**Finding a target volume per atom among crystals of space group Pm that contain silicon**

This page records a search among 8 crystals of space group Pm that contain silicon for a volume per atom of 13.551 Å³, within 0.100 Å³. Each candidate is calculated in turn with LDA in VASP 6.6.1. The table below gives the known mean atomic mass of every candidate.

| candidate | mean atomic mass (u) |
|---|---|
| ZrTiNi2Si4 | 46.10 |
| Zr2NiPtSi4 | 68.57 |
| HfTa3Si4 | 104.21 |
| CoNi2PtSi4 | 60.47 |
| Ni4Si3Ge | 48.96 |
| V2NiPtSi4 | 58.50 |
| Pt4Si3Ge | 117.15 |
| Pd4Si3Ge | 72.82 |

The candidates were chosen with the help of a trend seen in earlier results for crystals of space group Pm that contain silicon: where the mean atomic mass is higher, the volume per atom is mostly larger as well. Pt4Si3Ge is calculated first, and its volume per atom comes out as 15.058 Å³. The value lies above the target, and a candidate with a lower mean atomic mass is taken: HfTa3Si4 (104.21 u), which gives 15.183 Å³. Against the rule of thumb, HfTa3Si4 led further from the target, which shows that more than the mean atomic mass matters. The search is continued nonetheless. Since the value is too high, a lower mean atomic mass is looked for. Pd4Si3Ge (72.82 u) is chosen and gives 14.630 Å³. Too high a value is found, so the search moves to a lower mean atomic mass. For V2NiPtSi4, with 58.50 u, 13.591 Å³ is obtained. The search ends with V2NiPtSi4, where 13.591 Å³ is found, after four runs in all.